**Finding the right biaxial strain in the (010) plane for a chosen volume per atom in KTaCu2Se4 (Ama2)**

The task is to find the biaxial strain in the (010) plane at which KTaCu2Se4 (Ama2) has a volume per atom of 25.42 Å³, within 0.06 Å³, using PBEsol calculations in Quantum ESPRESSO. Runs are possible at -2, -1, 0, +1 and +2 %, and at no other settings.

A first calculation is made at +1 %. It returns 25.13 Å³. It is well established that stretching a crystal usually gives it more volume. Given that the current value is too low, +2 % is the natural next choice, and it yields 25.43 Å³. Close enough: the search is complete.